Using vdW-DF-cx in VASP 6.6.1, we calculate the minimum direct gap of 12 crystals of two elements one by one until we find a value within 0.200 eV of 6.633 eV. The structures used here were first relaxed with PBEsol. The tabulated values were then calculated on those fixed structures. The candidates and their known mean atomic mass are listed below.

```json
[
  {"candidate": "Cr2O3 (R-3c)", "mean atomic mass (u)": 30.4},
  {"candidate": "TiO2 (P3_221)", "mean atomic mass (u)": 26.6},
  {"candidate": "CdTe (wurtzite)", "mean atomic mass (u)": 120.0},
  {"candidate": "Ga2O3 (R-3c)", "mean atomic mass (u)": 37.5},
  {"candidate": "Al2O3 (R-3c)", "mean atomic mass (u)": 20.4},
  {"candidate": "NaF (rock salt)", "mean atomic mass (u)": 21.0},
  {"candidate": "Cu2O (Pn-3m)", "mean atomic mass (u)": 47.7},
  {"candidate": "SiO2 (rutile)", "mean atomic mass (u)": 20.0},
  {"candidate": "BN (zinc blende)", "mean atomic mass (u)": 12.4},
  {"candidate": "Ba5P4 (Pnma)", "mean atomic mass (u)": 90.1},
  {"candidate": "In2O3 (R-3c)", "mean atomic mass (u)": 55.5},
  {"candidate": "MgTe (wurtzite)", "mean atomic mass (u)": 76.0}
]
```

Earlier results for crystals of two elements show that those with a higher mean atomic mass mostly have a smaller minimum direct gap. We use this to guide the choice of the next candidate. We start with BN. It gives 8.890 eV. Too high. We move to a crystal with a higher mean atomic mass, namely Ga2O3 (37.5 u), which gives 3.020 eV. The last two results, joined by a straight line, indicate a mean atomic mass of about 22.1 u. The next candidate is therefore NaF, whose mean atomic mass of 21.0 u is closest, and the calculation gives 6.555 eV. This crystal meets the target of 6.633 eV within the tolerance, so it is the one we were looking for, found after three runs.